Here we search for a mean nearest-neighbour distance of 2.551 Å, within 0.020 Å, among 10 crystals that contain manganese. Candidates are calculated one at a time with PBEsol in Quantum ESPRESSO. The following table gives the known mean atomic mass for each candidate.

```
candidate       structure  mean atomic mass (u)
Na2VMn3O8            R-3m                    28
MnNiRhGe            F-43m                    72
Li2MnF5              C2/c                    20
LiVMnF6            P4_2nm                    25
MnFeNi5Pd            Pmm2                    64
La4Mn3FeSi4          Pmm2                    74
Mn2ZnS4            spinel                    43
MnCoS        half-Heusler                    49
MnCrAsP              P3m1                    53
RbMnSb             P4/nmm                    87
```

To choose the next candidate, we use a trend seen in earlier results for crystals that contain manganese: those with a higher mean atomic mass mostly have a larger mean nearest-neighbour distance.

The first candidate is MnCrAsP, and its mean nearest-neighbour distance comes out as 2.373 Å. We need a higher result, which points to a higher mean atomic mass. MnFeNi5Pd, with 64 u, gives 2.477 Å. A linear estimate gives a mean atomic mass of about 72 u for the target. The nearest remaining candidate is MnNiRhGe (72 u), which gives 2.546 Å. This lies within the tolerance of the target, so we have found our crystal.